We sought the strain along [1-100] under uniaxial stress at which the volume per atom of GeSn4C3 (P3m1) reaches 19.15 Å³ to within 0.01 Å³, using rev-vdW-DF2 calculations in VASP 6.6.1. Runs are available at -1, 0, +1 and +2 % and at no other settings.

The search started at -1 %, where the value obtained was 18.91 Å³. It is known that stretching a crystal usually gives it more volume. With the current value too low, the search moved to +1 %, where the result was 19.06 Å³.

A linear estimate based on the last two runs places the target near +2.2 %. We therefore calculated at +2 %, the closest available setting, and obtained 19.15 Å³. The result is within the tolerance, and no further runs were needed. In total the search took three runs.